**Determination of the biaxial strain in the (0001) plane that sets the minimum direct gap of SiPbC2 (R3m)**

For SiPbC2 (R3m), the biaxial strain in the (0001) plane is varied until the minimum direct gap equals 1.573 eV within 0.010 eV. Each run uses PBE in CP2K 2026.2. Only the settings -3, -2, -1 and 0 % are accessible to the calculations.

At 0 %, the first calculation yields 1.614 eV. The first run used the outermost setting and gave a value that is too high. Only settings on one side remain, so the next run uses -1 %. It gives 1.573 eV. This meets the target of 1.573 eV within the tolerance, and the search is complete after two runs.